### A crystal with the chosen formation energy among crystals of space group Imm2 that contain platinum

The question is which of 11 crystals of space group Imm2 that contain platinum has a formation energy of −0.78 eV/atom, within 0.02 eV/atom. The formation energy is calculated for one candidate at a time with PBE in VASP.

Earlier calculations already give the mean nearest-neighbour distance for every candidate. These values are collected in the following table.

| candidate | mean nearest-neighbour distance (Å) |
|---|---|
| PtSnSe2S2 | 2.490 |
| PtWSe2S2 | 2.430 |
| Hf2CoPt2Si4 | 2.454 |
| GdZn2AgPt2 | 2.720 |
| PtW3Si5 | 2.605 |
| CoPtRuSi6 | 2.360 |
| La2AlPtPb2 | 2.917 |
| La2AlPtSi2 | 2.709 |
| VNiPt | 2.607 |
| Ca2MgPdPt | 2.841 |
| Pd3PtSiGe3 | 2.555 |

For crystals of space group Imm2 that contain platinum, earlier results suggest that a larger mean nearest-neighbour distance mostly goes with a lower formation energy, and the choice of candidates follows this. The calculation for PtSnSe2S2, the first candidate, gives −0.37 eV/atom. Too high, so I pick Ca2MgPdPt, whose mean nearest-neighbour distance is larger at 2.841 Å. Its result is −0.77 eV/atom. That matches the target of −0.78 eV/atom, and the search stops after two runs.